The aim is to find the pressure at which In2SeS (P6_3mc) has a minimum optical phonon frequency of 24.0 cm⁻¹, within 0.5 cm⁻¹. Method: PET-OMat-S+D3(BJ) in UPET. Calculations can be done at 0, 1, 2 and 4 GPa and at no other setting.

The search starts at 0 GPa, with a result of 18.6 cm⁻¹. Starting at the extreme setting left a value that is too low. Every remaining setting lies on one side. The next run uses 1 GPa and gives 21.9 cm⁻¹. By a straight line through the last two points, the target lies at about 1.6 GPa. 2 GPa is the nearest setting and gives 24.2 cm⁻¹. This meets the target of 24.0 cm⁻¹ within the tolerance, and the search ends after three runs.